I search 15 crystals of space group Cc for a shear modulus of 52.7 GPa, within 2.0 GPa, calculating each candidate in turn with MACE-MPA-0 in MACE.

From earlier calculations I already have the volume per atom for every candidate:

| candidate | volume per atom (Å³) |
|---|---|
| Mg2SiGeO6 | 10.978 |
| Si3GeSn2N8 | 13.004 |
| Al3AsP2 | 21.496 |
| ScAlInN3 | 13.540 |
| GeCO4 | 13.108 |
| NiPd3Ge4 | 15.825 |
| GaSbSe3 | 29.993 |
| Li3TaTe2Se2 | 34.012 |
| AlGaInN3 | 12.513 |
| ScAlO3 | 14.904 |
| AsPO5 | 15.260 |
| GaCuHg2Se3S | 25.558 |
| SiGeCSO | 17.144 |
| HfSiN2O | 15.210 |
| Al2Ga2CO4 | 13.229 |

For crystals of space group Cc, earlier results link a larger volume per atom to a lower value of shear modulus in most cases. I pick candidates with this in mind.

I start with GaCuHg2Se3S, which gives 17.6 GPa. Too low, so I move to a smaller volume per atom and pick HfSiN2O (15.210 Å³). The result is 52.2 GPa. That matches the target of 52.7 GPa within the tolerance, and I stop after two runs.